Which strain along [010] under uniaxial stress brings YSc4InN6 (Cm) to the wanted density?

We look for the strain along [010] under uniaxial stress at which the density of YSc4InN6 (Cm) reaches 5.52 g/cm³, within 0.01 g/cm³, and answer this with PBEsol calculations in VASP. At present the workflow accepts just the settings -4.5, -3, -1.5 and 0 %.

Our first run uses −3 % and returns 5.49 g/cm³. The result so far is too low. Since stretching a crystal usually lowers its density, the search moves to −4.5 %, which gives 5.52 g/cm³. That meets the tolerance, and the search for 5.52 g/cm³ ends here.